Finding the pressure that gives GeC (wurtzite) a chosen minimum direct gap

We want to know at which pressure the minimum direct gap of GeC (wurtzite) comes to 4.08 eV, allowing a deviation of 0.01 eV. Calculations with HSE06 in VASP 6.6.1 give the answer. The crystal structures were relaxed beforehand with PBEsol, a different method from the one used for these calculations. Calculations are available at 0, 1.5, 3 and 4.5 GPa and at no other settings.

The search begins with a run at 0 GPa, which gives 3.96 eV. The first run used a setting at one end of the range, and its value came out too low. Only settings on one side remain, so the next run uses 1.5 GPa. It gives 4.02 eV.

A straight line through the last two runs reaches the target at about 3.0 GPa. The nearest available setting is 3 GPa, which gives 4.08 eV. That is close enough to 4.08 eV, and no further runs are needed.